**Which of the crystals of space group P-4m2 comes closest to the wanted maximum zone-centre phonon frequency without LO shift**

We want to find, among 8 crystals of space group P-4m2, one whose maximum zone-centre phonon frequency without LO shift is 216 cm⁻¹ to within 20 cm⁻¹. Each candidate is calculated in turn with MACE-MPA-0 in MACE 0.3.16.

Below is the mean nearest-neighbour distance of every candidate as obtained in earlier calculations.

```
candidate   mean nearest-neighbour distance (Å)
Mn2TeSe                                   2.635
ScZnAlC2                                  2.226
MgZn2CdTe4                                2.737
GaSbP2                                    2.460
Nb2Co3Pt3                                 2.693
Mn2Co3Pd3                                 2.594
SrNi2Sb2                                  2.686
TiTaO4                                    1.972
```

The choice is guided by a pattern seen in earlier results for crystals of space group P-4m2: a larger mean nearest-neighbour distance mostly comes with a lower maximum zone-centre phonon frequency without LO shift.

1. A first calculation for ScZnAlC2 gives a maximum zone-centre phonon frequency without LO shift of 576 cm⁻¹.
2. Because the result is too high, we choose Nb2Co3Pt3 next, whose mean nearest-neighbour distance of 2.693 Å is larger. Its value is 221 cm⁻¹.

This crystal meets the tolerance, and the search closes after two runs.